Which of 10 crystals that contain palladium reaches a density of 7.738 g/cm³, to within 0.300 g/cm³? Candidates are calculated in turn with SevenNet-0 in SevenNet.

The table gives the known mean atomic mass of every candidate.

| candidate | structure | mean atomic mass (u) |
|---|---|---|
| CoPdPt | P3m1 | 120.1 |
| Li2PdH2 | I4/mmm | 24.5 |
| Fe2Ni5Pd | Pmmm | 63.9 |
| FePd | P4/mmm | 81.1 |
| PdPt3Si2Ge2 | Pm | 111.6 |
| Nb6PdPt | P4/mmm | 107.4 |
| KInPd | half-Heusler | 86.8 |
| AlPd | R-3m | 66.7 |
| Co3PdSi2Ge2 | Pm | 60.6 |
| LiMnPd2 | Heusler | 68.7 |

Among crystals that contain palladium, a higher mean atomic mass mostly goes with a higher density, according to earlier results. The search uses this trend to pick the next candidate.

1. Calculation starts with Fe2Ni5Pd, whose density comes out at 9.143 g/cm³.
2. Since the result exceeds the target, the next choice is Co3PdSi2Ge2, whose mean atomic mass of 60.6 u is lower. It yields 7.593 g/cm³.

With this result the crystal sought is found, and no further candidates are examined.